**Looking for the right Debye temperature among crystals that contain titanium**

The search is for one of 13 crystals that contain titanium with a Debye temperature of 788.64 K, give or take 20.00 K. Each candidate is calculated in turn with PBEsol in Quantum ESPRESSO.

The mean nearest-neighbour distance of every candidate is known from previous calculations. Here they are:

```
candidate	structure	mean nearest-neighbour distance (Å)
TiP	rock salt	2.46
TiPdSi	half-Heusler	2.52
TiN	NiAs type	2.10
TiPbS3	P4mm	2.39
TiTaMo2	Heusler	2.74
TiInAu	half-Heusler	2.71
TiGe2SnO8	Cmmm	1.92
ZrHfTi2N4	P4mm	2.10
Ti2AlCu	P4/mmm	2.69
HfTi3CN3	Pm-3m	2.16
TiAl2Co	P4/mmm	2.53
TiV2W	Heusler	2.65
HfTi2C3	I4/mmm	2.14
```

Previous results give us a rule of thumb for crystals that contain titanium. When their mean nearest-neighbour distance is larger, their Debye temperature is mostly lower, and this guides the choice.

TiP goes first, and its Debye temperature comes out at 604.91 K. The result is below the target, so we turn to a crystal with a smaller mean nearest-neighbour distance, namely HfTi3CN3 (2.16 Å), which gives 783.22 K. This is the crystal we were looking for.